The shear strain ε_xy required for a given energy above the undeformed crystal of Ge (diamond)

The aim is to establish the shear strain ε_xy for which the energy above the undeformed crystal of Ge (diamond) lies within 0.3 meV/atom of 6.3 meV/atom. To this end, runs at several settings were made with PBEsol in the unnamed plane-wave code. Only the settings +0.29, +0.57, +0.86, +1.14, +1.43, +1.71 and +2 % are accessible to calculation.

The initial run is made at +1.14 %. It gives 2.1 meV/atom. The next run uses +1.71 % and gives 4.8 meV/atom. This setting was chosen because the value so far was too low, and the energy rises as the crystal is deformed further. The direction was right, the distance too small. A run at +2 %, beyond the last setting, gives 6.5 meV/atom. This result agrees with the target of 6.3 meV/atom within the tolerance, and the search ends after three runs.